# The band gap of crystals of space group C2 and the choice of a crystal

Among 10 crystals of space group C2, one with a band gap of 1.69 eV, within 0.20 eV, is sought. Candidates are calculated one at a time with LAK in VASP 6.6.1. The calculations start from structures relaxed earlier with PBE. Each candidate's mean atomic mass, known beforehand, is given below.

\begin{tabular}{lr}
\hline
candidate & mean atomic mass (u) \\
\hline
SiO2 & 20.0 \\
Ti3Se2O4 & 40.6 \\
Zr2Hf2TiWN6 & 71.3 \\
Cu4SiCO6 & 32.5 \\
SnSiO4 & 35.1 \\
NaLiB2O4 & 14.4 \\
Al2GaP3O12 & 22.7 \\
Sc2Al2GaInN6 & 34.4 \\
GaInAs2 & 83.6 \\
TeSe2 & 95.2 \\
\hline
\end{tabular}

Since earlier results for crystals of space group C2 mostly pair a higher mean atomic mass with a smaller band gap, the search is steered accordingly.

First, Zr2Hf2TiWN6 is calculated, giving 0.00 eV.

The result is too low, which points to a lower mean atomic mass. The next candidate is therefore Ti3Se2O4, with a mean atomic mass of 40.6 u, and it gives 1.77 eV.

The result meets the target of 1.69 eV within the tolerance, so this is the crystal sought.